We look for the pressure at which the c-axis product of resistivity and mean free path of Cd (hcp) equals 10.98 ×10⁻¹⁶ Ω m², allowing a tolerance of 0.07 ×10⁻¹⁶ Ω m². The answer comes from calculations with WC in SIESTA 5.4.2. All structures were first relaxed with PBEsol. Only then were the listed properties calculated, with a different method. Keep in mind that runs exist only for 0, 2, 4 and 8 GPa, so the answer must be one of these settings.

The first run, at 8 GPa, gives 9.51 ×10⁻¹⁶ Ω m². Run one used an extreme setting and fell short of the target. With only one direction left to try, 4 GPa came next and gave 10.04 ×10⁻¹⁶ Ω m². The direction was right but the step too short. A run further on, at 2 GPa, gives 10.38 ×10⁻¹⁶ Ω m². A straight line through the last two runs reaches the target at about -1.5 GPa. The nearest available setting is 0 GPa, which gives 10.95 ×10⁻¹⁶ Ω m². The value is within the tolerance, which completes the search after four runs.